To find the pressure at which MgTiO3 (R-3) has a density of 4.045 g/cm³, within 0.010 g/cm³, a series of PBEsol calculations was run in VASP. Only the settings 0, 2.5, 5 and 7.5 GPa were available for the runs.

A first calculation at 2.5 GPa returns 3.968 g/cm³.

At this point the result is too low. It is known that pressure raises the density. This points the search toward 5 GPa, where the value is 4.021 g/cm³.

The last step went in the right direction but not far enough, so the next run is at 7.5 GPa, further on. It gives 4.072 g/cm³.

Both neighbouring settings, 5 GPa and 7.5 GPa, miss the tolerance, although the target of 4.045 g/cm³ lies between their results. The search therefore reports 5 GPa as the closest, with 4.021 g/cm³. Interpolating linearly between the two results gives an estimate of about 6.2 GPa.